We want to find the strain along the line at right angles to a shortest lattice vector under uniaxial stress at which AlHO2 (single layer) has a band gap of 4.37 eV, allowing 0.01 eV either way. Each run is a calculation with PBEsol in Quantum ESPRESSO. Runs are available at -1.2, 0, +1.2 and +2.4 % and at no other settings.

Starting at 0 %, the calculation returns 4.30 eV.

We are below the target, so we need a second point to see the trend. At -1.2 % we get 4.25 eV.

A straight line through the last two runs reaches the target at about +1.7 %. The nearest available setting is +1.2 %, which gives 4.33 eV.

The straight line through our last two points crosses the target near +2.4 %. Running at +2.4 %, the closest setting, gives 4.36 eV.

That is within the tolerance, and no further runs are needed.